In search of the right strain along [0001] under uniaxial stress: the volume per atom of ZrTaC2 (R-3m)

At which strain along [0001] under uniaxial stress does the volume per atom of ZrTaC2 (R-3m) reach 11.963 Å³, within 0.010 Å³? Calculations with PET-OMat-S in UPET are used to answer this question. Calculations are available only at the following settings: -1.2, 0, +1.2 and +2.4 %.

A first calculation at 0 % yields 12.040 Å³. It is well established that stretching a crystal usually gives it more volume. As the current result was too high, the setting -1.2 % was the sensible next choice, and it returned 11.969 Å³. The value is acceptably close to 11.963 Å³, and no further runs are required.